### A screen of films with (10-10) faces by band gap

To find a crystal with a band gap of 1.246 eV within 0.100 eV among 10 films with (10-10) faces, candidates are calculated one after another with r2SCAN+D3(BJ) in the unnamed plane-wave code.

The following table collects the mean nearest-neighbour distance of each candidate from earlier calculations.

| candidate | crystal structure | film | mean nearest-neighbour distance (Å) |
|---|---|---|---|
| CdCN2(10-10) | R-3m | 6.1 Å | 1.450 |
| ScCuSi(10-10) | – | 11 Å, Sc at the surface | 2.534 |
| Si5Se2O8(10-10) | – | 7 Å, Se at the surface | 1.735 |
| Li2SnF6(10-10) | P-31m | 8.7 Å | 1.934 |
| SiO2(10-10) | – | 7 Å, O at the surface | 1.556 |
| HfAl2(10-10) | P6_3/mmc | 9.1 Å | 2.709 |
| MgSc2Cu3Si3(10-10) | – | 11 Å, Mg at the surface | 2.529 |
| Si5S2O8(10-10) | – | 7 Å, S at the surface | 1.677 |
| Sc2VN3(10-10) | P-3m1 | 8.0 Å | 2.033 |
| Mg2SnS3(10-10) | P-3m1 | 13.1 Å | 2.490 |

The choice is guided by earlier results for films with (10-10) faces: in these, a larger mean nearest-neighbour distance mostly comes with a smaller band gap. For HfAl2(10-10), the first candidate, the result is 0.000 eV. Since the result falls short of the target, the next choice is Mg2SnS3(10-10), whose mean nearest-neighbour distance of 2.490 Å is smaller. It yields 1.264 eV. This is the crystal sought, and the search ends.